We want the pressure at which NaN3 (R-3m) has a band gap of 4.07 eV, within 0.03 eV. To find it, runs are made with r2SCAN in GPAW 26.7.0. Before these calculations, the structures were relaxed with PBEsol. A run may be requested at 0, 3, 6 and 9 GPa, but not at any other setting.

The search starts at 9 GPa. The result there is 3.93 eV. With the first run already at an end of the range and its value too low, there was just one direction left to go. Moving that way to 6 GPa gave 4.09 eV. The result falls within the tolerance, so no further runs are needed. In all, two runs were made. An interpolation between the runs puts the point of exactly 4.07 eV at roughly 6.37 GPa.